# A target shear modulus among crystals of space group Fmm2

Goal: among 13 crystals of space group Fmm2, find one whose shear modulus is 9 GPa within 1 GPa. Method: PBEsol calculations in VASP, one candidate after another.

From earlier calculations, the formation energy of every candidate is already known:

<table>
<tr><th>candidate</th><th>formation energy (eV/atom)</th></tr>
<tr><td>GaCd2AgSe2S2</td><td>−0.5211</td></tr>
<tr><td>Zn2Cd2Se3S</td><td>−0.6217</td></tr>
<tr><td>Zn2Cd2SeS3</td><td>−0.6720</td></tr>
<tr><td>Mg6SbAs2P</td><td>−0.4960</td></tr>
<tr><td>Si2GeSn</td><td>0.1738</td></tr>
<tr><td>Na4Mg2Se3S</td><td>−1.0571</td></tr>
<tr><td>Ga2Ag2TeSe3</td><td>−0.3273</td></tr>
<tr><td>Mg2ZnHgTe2S2</td><td>−0.7036</td></tr>
<tr><td>Na4Mg2SeS3</td><td>−1.0954</td></tr>
<tr><td>MgCu2SiSe2S2</td><td>−0.6290</td></tr>
<tr><td>AlGaIn2As2P2</td><td>−0.2922</td></tr>
<tr><td>GaAgHg2Se2S2</td><td>−0.3183</td></tr>
<tr><td>CsRbPt3S4</td><td>−0.7604</td></tr>
</table>

Earlier results for crystals of space group Fmm2 show that those with a higher formation energy mostly have a higher shear modulus. This rule guides the choice of the next candidate.

Starting with GaCd2AgSe2S2, we obtain 18 GPa. The value exceeds the target, so a crystal with a lower formation energy comes next. For CsRbPt3S4, with −0.7604 eV/atom, the result is 9 GPa. This matches the target of 9 GPa within the tolerance, so this crystal is the one we are looking for.